How to search crystals of space group Cm for a target volume per atom

The task is to pick, from 14 crystals of space group Cm, a crystal whose volume per atom is 10.2 Å³, give or take 0.7 Å³. Each candidate is calculated in turn with r2SCAN, using VASP. We already know the mean atomic mass of every candidate. It is shown in the table below.

| candidate | mean atomic mass (u) |
|---|---|
| Al2Ga2SiO8 | 26.88 |
| Ga5AsP4 | 54.74 |
| Ge3Sb2Te3S3 | 85.49 |
| Al2Ga2SbN3 | 44.65 |
| Si3GeC6 | 22.90 |
| Mg3Zn2CdO6 | 34.34 |
| Hg3SeS2 | 124.14 |
| SiGe8Sn | 72.78 |
| Zn3CdTeSeS2 | 72.41 |
| Ga3AlN4 | 36.52 |
| Zn2Hg3Se2S3 | 98.67 |
| Zr2Hf4P5C | 88.61 |
| Cd7Te3Se3S | 102.76 |
| GeSn6C | 99.61 |

When we choose among the candidates, a pattern from earlier results helps. In crystals of space group Cm, those with a higher mean atomic mass mostly also have a larger volume per atom. Our first choice is Ge3Sb2Te3S3, and the calculation gives 28.4 Å³. To bring the value down, a crystal with a lower mean atomic mass is needed. Si3GeC6, with a mean atomic mass of 22.90 u, gives 9.8 Å³. This matches the target of 10.2 Å³, so this crystal is the one we were looking for. The search took two runs.